Question: at which biaxial strain in the (001) plane does the mean nearest-neighbour distance of Si5SnC6 (Cm) come to 1.894 Å, within 0.002 Å? I answer it with SevenNet-l3i5 calculations in SevenNet. The available settings are -3, -2, -1 and 0 %, and nothing in between.

First run, at −1 %: 1.904 Å. I need to correct a value that is too high. Given that stretching a crystal usually moves its atoms apart, the setting to try is −2 %. It yields 1.894 Å. That is within the tolerance, so I stop here.